The question is which of 12 crystals that contain antimony has a mean nearest-neighbour distance of 2.4055 Å, within 0.0100 Å. The mean nearest-neighbour distance is calculated with SevenNet-0 in SevenNet, one candidate at a time.

The table gives the known mean atomic mass of every candidate.

| candidate | structure | mean atomic mass (u) |
|---|---|---|
| Al3SbP2 | P3m1 | 44 |
| AlGa2Sb2As | Imm2 | 81 |
| IrSb3 | Im-3 | 139 |
| MnNi2Sb | P6_3/mmc | 74 |
| Ti2FeCoSb2 | R3m | 76 |
| Ta3Sb | Pm-3n | 166 |
| GaInSb2 | F-43m | 107 |
| AlIn2Sb2As | Imm2 | 96 |
| Ga7Sb2P5 | R3m | 63 |
| SiSb2O7 | P6_3/m | 38 |
| K5CuSb2 | R-3m | 63 |
| CaAlCuSb2 | P3m1 | 75 |

For crystals that contain antimony, earlier results link a higher mean atomic mass with a larger mean nearest-neighbour distance in most cases, which indicates where to look next. The first candidate is SiSb2O7, with a mean nearest-neighbour distance of 1.8324 Å. A value that is too low calls for a higher mean atomic mass, so GaInSb2, whose mean atomic mass is 107 u, is calculated next, giving 2.7620 Å. A straight line through the last two results puts the target at a mean atomic mass of about 81 u. Of the remaining candidates, AlGa2Sb2As comes nearest with 81 u and gives 2.5980 Å. A linear estimate from the last two results places the target near a mean atomic mass of 50 u. The closest remaining candidate is Al3SbP2 (44 u), which yields 2.4093 Å. This crystal meets the target of 2.4055 Å, so the search ends after four runs.